The goal is a Fermi velocity of 2.04 ×10⁵ m/s, with a tolerance of 0.02 ×10⁵ m/s. We go through 10 crystals of space group Amm2 one at a time and calculate the Fermi velocity with WC in FLEUR. A relaxation with PBE precedes these calculations and supplies the crystal structures.

We already know the mean atomic mass of each candidate. The values follow.

| candidate | mean atomic mass (u) |
|---|---|
| La2CdSi | 104.6 |
| La2CdGe | 115.7 |
| La2CdSn | 127.2 |
| La2CdPb | 149.4 |
| MnCoB2 | 33.9 |
| YVCoAg | 76.7 |
| CrCoB2 | 33.1 |
| La2GaCd | 115.0 |
| FeCoB2 | 34.1 |
| YVCoAu | 98.9 |

Earlier results for crystals of space group Amm2 show that those with a higher mean atomic mass mostly have a lower Fermi velocity. This guides the choice of the next candidate.

We start with La2CdGe, which gives 1.99 ×10⁵ m/s. The result lies below the target. We move to a lower mean atomic mass and take La2CdSi (104.6 u), which yields 2.04 ×10⁵ m/s. This meets the target of 2.04 ×10⁵ m/s, and the search stops after two runs.